We seek the biaxial strain in the (001) plane at which NbPO5 (P4/nmm) has a minimum direct gap of 4.13 eV, within 0.01 eV. The answer comes from r2SCAN calculations in VASP. The geometries come from an earlier relaxation with PBE. We can compute results at -3, -2, -1 and 0 %, and at no other setting.

We start at -3 %. The result is 4.18 eV. The search started from an extreme setting. That run gave a value that was too high. All remaining settings therefore lie on one side. The next choice was -2 %, which gave 4.13 eV. The result lies within the tolerance. No further runs are needed.